### The electron affinity across sheets that contain selenium: a search for a set value

Which of 12 sheets that contain selenium has an electron affinity of 4.6 eV, within 0.1 eV, is determined by calculating the electron affinity of one candidate at a time with r2SCAN+D3(BJ) in the unnamed code. Values of band gap for the candidates, as obtained in earlier calculations, are collected below.

| candidate | form | band gap (eV) |
|---|---|---|
| HfSnSeS3 | single layer | 0.357 |
| GeAsSe | single layer | 2.268 |
| Nb2SeS3Br4 | single layer | 1.691 |
| Al2Se5 | single layer | 1.819 |
| MoSeS | single layer | 1.679 |
| BiSe2 | single layer | 1.486 |
| WSeS | single layer | 1.827 |
| HfTiSe4 | single layer | 0.187 |
| As2Se3 | 3 layers | 1.756 |
| GaIn2Se3 | single layer | 2.168 |
| BiSbTeSe2 | parallel, Se over Te | 0.926 |
| Sn3TeSe8 | single layer | 0.578 |

For sheets that contain selenium, earlier results indicate that the electron affinity is mostly smaller where the band gap is larger. This trend is used to select the next candidate.

The first calculation, for GaIn2Se3, gives 4.0 eV. The result is too low. The next candidate therefore has a smaller band gap: MoSeS, at 1.679 eV, which gives 4.1 eV. With the value too low, the next choice is BiSe2, whose band gap of 1.486 eV is smaller. The calculation gives 4.1 eV. Since the value falls short of the target, the search moves to a smaller band gap and takes Sn3TeSe8 (0.578 eV). Its result is 5.2 eV. A linear estimate from the last two results puts the target near a band gap of 1.073 eV. The nearest remaining candidate is BiSbTeSe2 (0.926 eV), which yields 4.7 eV. The value is within the tolerance of the target, so this is the crystal that was looked for, and five runs were needed.